## Determination of the biaxial strain in the (11-20) plane that yields a prescribed volume per atom in Co3Sn2S2 (R-3m)

A sequence of runs with PBEsol in GPAW is carried out to identify the biaxial strain in the (11-20) plane at which the volume per atom of Co3Sn2S2 (R-3m) equals 14.67 Å³ within 0.02 Å³. The settings considered here are restricted to -3, -2, -1 and 0 %.

Starting at 0 %, the calculation gives 15.00 Å³. It is known that stretching a crystal usually gives it more volume. With the current value too high, the calculation was therefore repeated at -2 %, which yielded 14.66 Å³. The target is thus reached within the tolerance, and the search was completed after two runs. Exactly 14.67 Å³ is estimated, by interpolation between the runs, to lie at about -1.94 %.